Using LDA in SIESTA 5.4.2, candidates from 8 films that contain palladium are calculated one after another until one has a maximum atomic spin moment of 4.3 μB, within 0.1 μB. Before these calculations, each structure was relaxed with PBE. The table lists the density of states near the Fermi level of every candidate, taken from earlier calculations.

```
candidate,crystal structure,film,DOS within 0.2 eV of the Fermi level (states/eV per atom)
FePd(11-20),R-3m,8.1 Å,0.9
CoPd(11-20),R-3m,5.4 Å,1.4
MnZnPd4(010),P2_1/m,6.2 Å,0.4
Ni2Pd(11-20),–,"8 Å, Pd at the surface",2.0
Co2Pd(11-20),CdI2 type,6.6 Å,1.1
NiPd5(10-10),P-3m1,9.6 Å,2.0
Fe6CoPd(010),–,"8 Å, Pd at the surface",1.0
Fe2CoPd(110),P4/mmm,7.8 Å,0.9
```

Guide for films that contain palladium, from earlier results: a higher density of states near the Fermi level mostly comes with a smaller maximum atomic spin moment. First: Co2Pd(11-20), with a maximum atomic spin moment of 1.9 μB. The result falls short, so the search moves to a lower density of states near the Fermi level: MnZnPd4(010) (0.4 states/eV per atom) yields 4.3 μB. That matches the target of 4.3 μB, so this is the crystal sought. The search ends after two runs.